**Search over biaxial strain in the (111) plane for a target phonon-limited electron mobility at 300 K in BN (zinc blende)**

At which biaxial strain in the (111) plane does the phonon-limited electron mobility at 300 K of BN (zinc blende) come to 961 cm²/(V s), within 30 cm²/(V s)? Calculations with PBEsol in Quantum ESPRESSO 7.5 are used to answer this. For the mobility, the bands were fitted to HSE06 in VASP, and the electron–phonon couplings come from a GGA in Quantum ESPRESSO. The available settings were limited to -2, -1, 0, +1 and +2 %.

The first run, at 0 %, gives 1143 cm²/(V s). Since the value is above the target and a single run gives no direction, a second run follows at -1 %, giving 1309 cm²/(V s).

From a linear estimate through the last two runs, the target lies near +1.1 %, so the next run is at +1 %, the closest setting available. It gives 978 cm²/(V s). This is within the tolerance, and the search ends after three runs.